Determination of the pressure at which GeO2 (Pa-3) attains a specified maximum zone-centre phonon frequency without LO shift

This entry documents a search for the pressure at which GeO2 (Pa-3) attains a maximum zone-centre phonon frequency without LO shift of 730 cm⁻¹ (tolerance 2 cm⁻¹), using PBEsol in the unnamed plane-wave code. Calculations are available only at the following settings: 0, 3, 6 and 12 GPa.

A first calculation at 6 GPa gives 708 cm⁻¹. This is below the target. Since one run does not show which direction to take, a second run is made at 3 GPa, giving 697 cm⁻¹. From the last two points, a linear estimate puts the target at roughly 12.0 GPa. The nearest setting is 12 GPa, where the result is 729 cm⁻¹. This is within the tolerance, and the search ends here.